## Debye temperature across crystals with the fcc structure: locating a target value

The question is which of 8 crystals with the fcc structure has a Debye temperature of 206.76 K, within 10.00 K. The Debye temperature is calculated with RPBE in GPAW 26.7.0, one candidate at a time.

The following table collects the mean nearest-neighbour distance of each candidate from earlier calculations.

| candidate | mean nearest-neighbour distance (Å) |
|---|---|
| Ti | 2.93 |
| Ag | 2.97 |
| Ir | 2.74 |
| Ni | 2.51 |
| Al | 2.88 |
| Ru | 2.70 |
| Cu | 2.61 |
| Pt | 2.82 |

Earlier results for crystals with the fcc structure show that those with a larger mean nearest-neighbour distance mostly have a lower Debye temperature, and this guides the choice of candidates.

The search opens with Ti, at 369.48 K. With the result above the target, the search moves to a larger mean nearest-neighbour distance and takes Ag (2.97 Å), which gives 197.27 K. This is the crystal sought, and the search ends.